Screening crystals of two elements for a target mean nearest-neighbour distance

Search among 13 crystals of two elements for a mean nearest-neighbour distance of 2.0355 Å, within 0.0400 Å. Method: LDA in SIESTA 5.4.2, one candidate per run.

For each candidate the mean atomic mass is known in advance:

```
candidate,mean atomic mass (u)
CdAu3 (Cu3Au type),176
NiO2 (rutile),30
AgH (wurtzite),54
AlN (wurtzite),20
HfO2 (Pca2_1),70
InSe (C2/m),97
NbAg3 (Fm-3m),104
PtSi (NiAs type),112
Ti3In (P4/mmm),65
Cu3Pt (R-3m),96
AlSb (WC type),74
Hf2Au (I4/mmm),185
Nb3W (P2/m),116
```

The choice relies on earlier results for crystals of two elements: where the mean atomic mass is higher, the mean nearest-neighbour distance is mostly larger. First candidate: AgH. Its mean nearest-neighbour distance is 1.8922 Å. That is too low. Next comes a crystal with a higher mean atomic mass: HfO2, at 70 u. It gives 2.0400 Å. This is the crystal that was sought. The search ends.